Finding the pressure that gives BaCrSb2 (I4/mmm) a chosen lattice parameter c

For BaCrSb2 (I4/mmm), which pressure gives a lattice parameter c of 23.76 Å, within 0.04 Å? We answer this with calculations in VASP, using PBEsol. Calculations can be run only at the following settings: 0, 1.5, 3, 4.5 and 6 GPa.

A first calculation at 0 GPa yields 24.64 Å. So far the result is too high. Given that pressure usually shortens the lattice parameters, the setting on the side indicated is 1.5 GPa, and it yields 24.36 Å. A straight line through the last two runs reaches the target at about 4.7 GPa. The nearest available setting is 4.5 GPa, which gives 23.89 Å. From the last two runs, a linear estimate places the target near 5.3 GPa. The run at 6 GPa, the nearest available, yields 23.68 Å. No available setting meets the tolerance. The neighbouring settings 4.5 GPa and 6 GPa give results on either side of 23.76 Å, and the closest is 6 GPa, at 23.68 Å. Interpolating linearly between them, the target would be reached at roughly 5.4 GPa.